The biaxial strain in the (010) plane is sought at which the volume per atom of HfTiO4 (Pc) comes to 10.528 Å³, within 0.008 Å³. The volume per atom is calculated with PBEsol in VASP 6.6.1. Given: calculations can be carried out at -1.5, -1, -0.5 and 0 % and at no intermediate or further setting.

First result, at -1.5 %, is 10.378 Å³.

The value so far is too low. Since stretching a crystal usually gives it more volume, the next setting is -0.5 %, on the side this indicates. It gives 10.479 Å³.

Estimate (straight line, last two runs): -0.01 %. Available setting closest to it: 0 %, with 10.532 Å³.

The target is 10.528 Å³, and this result is within the tolerance. Total: three runs.